**Finding the strain along [001] under uniaxial stress that gives Cd6TeSe3S2 (Pm) a wanted band gap**

For Cd6TeSe3S2 (Pm), the band gap is to be brought to 0.315 eV, within 0.006 eV, by choosing the strain along [001] under uniaxial stress. Calculations with PBEsol+D3 in SIESTA 5.4.2 at different settings settle the question. The crystal structures had been relaxed beforehand with a different method, r2SCAN. Calculations are available only at -1.6, -0.8, 0, +0.8 and +1.6 %, so the answer has to be chosen from among these settings.

The first run, at 0 %, gives 0.385 eV. That lies above the target. To learn which way to move, we add a run at -0.8 %, which gives 0.416 eV. Taking the last two runs as points on a straight line puts the target at roughly +1.81 %. Running at +1.6 %, as near to that as the settings allow, gives 0.317 eV. That is close enough to the target, and the search is complete after three runs.

The following table gathers the runs from the steps above, kept in the sequence in which they were made.

```
strain (%)  band gap (eV)
0                   0.385
-0.8                0.416
1.6                 0.317
```